Problem: at which pressure does the volume per atom of Zn (hcp) reach 13.75 Å³, within 0.10 Å³? Calculations with r2SCAN in VASP 6.6.1 answer this. Admissible settings: 0, 5, 10 and 15 GPa. No intermediate values can be computed.

A first calculation at 0 GPa returns 14.64 Å³. The value so far is too high. Since pressure lowers the volume per atom, the next run uses 5 GPa. It gives 13.78 Å³. The result lies within the tolerance, and the search stops here, after two runs.